## A target minimum optical phonon frequency sought within crystals of space group I4mm that contain nitrogen

The aim is to identify, among 12 crystals of space group I4mm that contain nitrogen, one whose minimum optical phonon frequency equals 116.7 cm⁻¹ within 3.0 cm⁻¹. Each candidate is calculated separately in SevenNet using SevenNet-l3i5. The bulk modulus of each candidate is known from earlier calculations and is listed below.

```
candidate   bulk modulus (GPa)
AlGaInN3                 172.6
Zr2HfCN2                 250.9
YScInN3                  154.9
HfTi2CN2                 256.7
HfNb2V2N5                286.7
TaNb2CN2                 276.9
Nb2AlCN2                 272.6
ZrHfTiN3                 250.9
Ti2NbCN2                 264.7
Zr2HfNb2N5               266.8
Nb2VCN2                  262.4
Ti2VCN2                  262.3
```

The search is guided by earlier results for crystals of space group I4mm that contain nitrogen: in these, a higher bulk modulus is mostly accompanied by a lower minimum optical phonon frequency.

HfNb2V2N5 is taken as the starting candidate, and its minimum optical phonon frequency is found to be 62.0 cm⁻¹.

Too low. The search turns to Zr2HfCN2, whose bulk modulus of 250.9 GPa is lower, and finds 117.2 cm⁻¹.

The result is within the tolerance, and the search ends with this crystal.